Goal: a band gap of 2.55 eV, within 0.10 eV, among 12 crystals that contain selenium. Candidates are run singly with r2SCAN in VASP 6.6.1. Structural relaxation was done separately, with PBE, before these runs. The candidates, with their known mean atomic mass:

| candidate | structure | mean atomic mass (u) |
|---|---|---|
| Ge2TeSe | R-3m | 88 |
| Co2SeI2O | P4mm | 78 |
| Zn3CdTeSe3 | Pmm2 | 84 |
| Cd6TeSe2S3 | P3m1 | 88 |
| Be3Cd3Se5S | P3m1 | 66 |
| Pb8Te7Se | C2/m | 164 |
| Cd2Hg2SeS3 | Pmm2 | 100 |
| Mg3TeSeS | Imm2 | 52 |
| Zn5Te3Se2 | I-4m2 | 87 |
| CdHgTeSe | Pmm2 | 130 |
| ZnAl2Se4 | Aem2 | 62 |
| NaLi2HfCuSe4 | P-42m | 66 |

Earlier results for crystals that contain selenium show that those with a higher mean atomic mass mostly have a smaller band gap. This guides the choice of the next candidate. First run: Co2SeI2O, giving 0.00 eV. Mg3TeSeS follows, chosen for its lower mean atomic mass of 52 u. Result: 2.46 eV. The target is met within the tolerance, and this crystal ends the search.